Starting from 12 films with (11-20) faces, candidates were calculated one by one with PBEsol in GPAW 26.7.0 to find one with a surface energy of 0.65 J/m², within 0.08 J/m². Earlier calculations had already given the mean nearest-neighbour distance for every candidate, as shown in the following table.

| candidate | crystal structure | film | mean nearest-neighbour distance (Å) |
|---|---|---|---|
| AlBAs2(11-20) | R3m | 5.5 Å | 2.09 |
| Sn2PbS3(11-20) | P-3m1 | 8.2 Å | 2.64 |
| CoPd(11-20) | WC type | 4.0 Å | 2.39 |
| In2CS(11-20) | P3m1 | 5.7 Å | 2.24 |
| HfWC(11-20) | P3m1 | 7.7 Å | 2.10 |
| AlInSbP(11-20) | R3m | 10.7 Å | 2.47 |
| AlBBiAs(11-20) | R3m | 7.9 Å | 2.21 |
| ZnCuTe2(11-20) | P3m1 | 8.3 Å | 2.51 |
| Mg2AsI(11-20) | R3m | 11.0 Å | 2.59 |
| Si5Pb(11-20) | P3m1 | 8.0 Å | 2.38 |
| Tl3AsSe3(11-20) | R3m | 14.6 Å | 2.68 |
| Y2SO2(11-20) | P-3m1 | 3.8 Å | 2.21 |

For films with (11-20) faces, earlier results indicated that the surface energy is mostly lower where the mean nearest-neighbour distance is larger. This was used to pick candidates. The first calculation, for Y2SO2(11-20), gave a surface energy of 1.16 J/m². The value exceeded the target, so the search moved to a larger mean nearest-neighbour distance, taking Si5Pb(11-20) (2.38 Å). It gave 1.06 J/m². This was too high, so a crystal with a larger mean nearest-neighbour distance came next: ZnCuTe2(11-20), with a mean nearest-neighbour distance of 2.51 Å. It gave 0.40 J/m². The straight line through the two latest results met the target at a mean nearest-neighbour distance of about 2.46 Å, and AlInSbP(11-20), at 2.47 Å, was the nearest candidate left. It gave 0.63 J/m². This was the crystal that had been looked for, and the search ended after four runs.